You wanted to know what thickness of a film with (110) faces brings the electron affinity of HgTe (zinc blende) to 4.562 eV, give or take 0.040 eV. I ran PBE calculations in VASP 6.6.1 to find out. I should mention that I'm limited to 4.7, 7, 9.4 and 11.7 Å, and runs at any other setting aren't possible.

At 7 Å, the starting point, the result was 4.257 eV.

That is below the target. To see which way the value moves, a second run was needed, and at 11.7 Å it gave 4.566 eV. That falls within the tolerance, so no further runs were needed.